We looked for the pressure at which the band gap of K2MgCrF6 (I4/mmm) comes to 5.101 eV, give or take 0.020 eV. All runs were done with PBE0 in VASP. Before these calculations, all structures had been relaxed with PBE. We only have calculations at 0, 2.5, 5 and 10 GPa, so those are the settings to choose from.

A first calculation at 0 GPa comes out at 5.204 eV. An extreme setting was tried first. The value there is too high. Only one direction is left open. Setting 5 GPa is run next. It yields 4.987 eV.

Going by a straight line through the last two runs, the target should be at about 2.4 GPa. Running at the nearest setting, 2.5 GPa, gives 5.088 eV. That is within the tolerance, so the search stops here.